In this example we have 9 crystals with the wurtzite structure and want to find one whose minimum direct gap is 7.49 eV, within 0.30 eV. The minimum direct gap is calculated for one candidate at a time, using GLLB-SC in GPAW. The structures used here were not relaxed with the same method but had been relaxed beforehand with PBEsol. To guide the search, we use the mean atomic mass, which is already known for every candidate and is listed in the following table.

| candidate | mean atomic mass (u) |
|---|---|
| LiCl | 21 |
| LiBr | 43 |
| CdSe | 96 |
| CuI | 95 |
| LiF | 13 |
| AlSb | 74 |
| CdS | 72 |
| BeTe | 68 |
| BeS | 21 |

We can let earlier results guide the search. Among crystals with the wurtzite structure, those with a higher mean atomic mass have mostly shown a smaller minimum direct gap. To get started, we calculate BeTe and obtain 4.00 eV. The result is too low. Following our rule, we turn to LiCl, which has a lower mean atomic mass of 21 u, and obtain 10.22 eV. From a linear estimate based on the last two results, the target lies at a mean atomic mass of about 42 u. Among those left, LiBr is nearest (43 u) and gives 8.52 eV. This is where the search finishes, and it finishes without finding the crystal we wanted. From what we have learned so far, and following the rule behind the search, its mean atomic mass ought to fall between 43 u and 68 u. None of the remaining candidates has a mean atomic mass in that interval, so no further runs are needed. For reference, the best result came from LiBr, at 8.52 eV.